Among 14 crystals of three elements, one with a longitudinal speed of sound of 7.938 km/s is sought. The tolerance is 0.200 km/s. Candidates are calculated one after the other with PET-MAD-S 1.6 in UPET.

Known values of the mean atomic mass for the candidates are these.

```
candidate                  mean atomic mass (u)
Si6GeSn (Cm)                                 45
Li3AuBr4 (I4/mmm)                            67
WS2O (P6/mmm)                                66
W2Ge3C5 (I-4m2)                              65
Cu4Br3Cl (Pm-3m)                             66
NaMoO3 (cubic perovskite)                    33
Ga5Sb3P2 (Imm2)                              78
CdSnAs2 (I-42d)                              95
TaNbN (P31m)                                 96
GaIn2P3 (I-4m2)                              65
LaB2C2 (P4/mbm)                              37
ZrMoN2 (Pnnm)                                54
In4Se5S (P1)                                 89
Ti3Cu2W (P4/mmm)                             76
```

Earlier results cover crystals of three elements. In them, a lower longitudinal speed of sound usually accompanies a higher mean atomic mass. That trend guides which candidate comes next.

The first candidate is WS2O. Its longitudinal speed of sound comes out at 6.314 km/s. The result is below the target. So a crystal with a lower mean atomic mass comes next: Si6GeSn, at 45 u. It yields 6.426 km/s. The result is too low. Next comes NaMoO3, with a lower mean atomic mass of 33 u. Its value is 7.975 km/s. This is the crystal sought. The search is complete.